The aim here is to find, among 11 films with (001) faces, one with an ionisation energy of 7.55 eV to within 0.20 eV. Each candidate is calculated in turn using r2SCAN in VASP 6.6.1. From earlier calculations, we have the following values of mean nearest-neighbour distance for the candidates.

```
candidate	crystal structure	film	mean nearest-neighbour distance (Å)
TaFeO4(001)	P2_1/c	7.6 Å	1.9176
TaNO(001)	C2/m	19.2 Å	1.9391
PbSe(001)	rock salt	9.2 Å	2.9878
AlN(001)	rock salt	8.1 Å	2.0056
In2O3(001)	C2/m	19.8 Å	2.1155
HfO2(001)	P4_2/mnm	6.4 Å	1.9400
CsReO4(001)	I4_1/amd	14.7 Å	1.9640
Ba2PdO3(001)	Immm	6.6 Å	2.2831
OsS2(001)	Pa-3	11.2 Å	2.2544
SiGeO4(001)	P2/c	7.0 Å	1.6991
BaO(001)	rock salt	8.2 Å	2.6898
```

Looking at earlier results for films with (001) faces, a larger mean nearest-neighbour distance usually comes with a lower ionisation energy. The search makes use of this. Starting with BaO(001), the calculation gives 3.19 eV. The last result is too low, which points to a crystal with a smaller mean nearest-neighbour distance. For TaFeO4(001), with 1.9176 Å, we get 6.15 eV. That is too low, so we turn to a crystal with a smaller mean nearest-neighbour distance: SiGeO4(001), whose mean nearest-neighbour distance is 1.6991 Å. It gives 7.55 eV. That settles it: this is the crystal the search set out to find.